Which of 13 films with (110) faces has an electron affinity of 2.1 eV, within 0.2 eV? Candidates were calculated one at a time with PBE+rVV10L in VASP 6.6.1. Relaxation of the structures had been done with PBE, ahead of the calculations listed here.

Each candidate's band gap, known from previous calculations, is shown in the table below.

| candidate | crystal structure | film | band gap (eV) |
|---|---|---|---|
| KNaCl2(110) | – | 8 Å, K at the surface | 4.27 |
| NaLaO2(110) | I4_1/amd | 10.2 Å | 1.80 |
| Ge2N2O(110) | Imm2 | 11.8 Å | 1.65 |
| TiSnS4(110) | Imma | 10.2 Å | 0.86 |
| K2IBr(110) | P4/mmm | 14.8 Å | 3.19 |
| SiGe(110) | zinc blende | 15.8 Å, H-capped | 0.87 |
| BAs(110) | zinc blende | 20.4 Å | 0.28 |
| NaLiCl2(110) | – | 8 Å, Li at the surface | 4.46 |
| BaSrO2(110) | P4/mmm | 5.4 Å | 1.53 |
| GaSb(110) | zinc blende | 13.2 Å | 0.36 |
| NaCl(110) | rock salt | 6.0 Å | 3.93 |
| CsI(110) | CsCl type | 6.6 Å | 3.34 |
| NaAgCl2(110) | – | 8 Å, Ag at the surface | 2.20 |

The candidates were ordered using earlier results for films with (110) faces: in those, a larger band gap mostly meant a smaller electron affinity.

1. First, BAs(110) was calculated: 4.8 eV.
2. Since the value exceeded the target, K2IBr(110), with its larger band gap of 3.19 eV, was taken next, giving 2.1 eV.

Its result matched 2.1 eV within the tolerance, which made it the crystal looked for.